## Finding the biaxial strain in the (001) plane that gives NbWCN (Pm) a wanted density

Here we search for the biaxial strain in the (001) plane that gives NbWCN (Pm) a density of 10.012 g/cm³, within 0.009 g/cm³, using PBEsol in VASP. Only the settings -1.5, -1, -0.5 and 0 % are available for runs.

We start at 0 % and get 9.949 g/cm³. The value is too low. Since stretching a crystal usually lowers its density, the next setting to try is −1 %, which gives 10.074 g/cm³.

Draw a straight line through the last two results: it hits the target near −0.50 %. The nearest setting we can use is −0.5 %, and it gives 10.011 g/cm³. That is close enough to the target of 10.012 g/cm³, and we are done after three runs.